We looked for the biaxial strain in the (001) plane at which the volume per atom of NaLiH2 (P4/mmm) comes to 11.83 Å³, allowing a tolerance of 0.04 Å³. Each run used PBE in CP2K. Calculations are available only at the following settings: -2, -1, 0, +1 and +2 %.

Starting from -1 %, the first result is 11.28 Å³.

The value so far is too low. Since stretching a crystal usually gives it more volume, the next setting to try is +1 %, which gives 11.64 Å³.

A straight-line estimate through the last two runs lands at about +2.1 %. Since +2 % is the nearest available setting, that was run next, giving 11.82 Å³.

That is close enough to the target of 11.83 Å³, and the search ends.

The runs described in this entry are summarised below, in the order in which they were run.

| strain (%) | volume per atom (Å³) |
|---|---|
| -1 | 11.28 |
| 1 | 11.64 |
| 2 | 11.82 |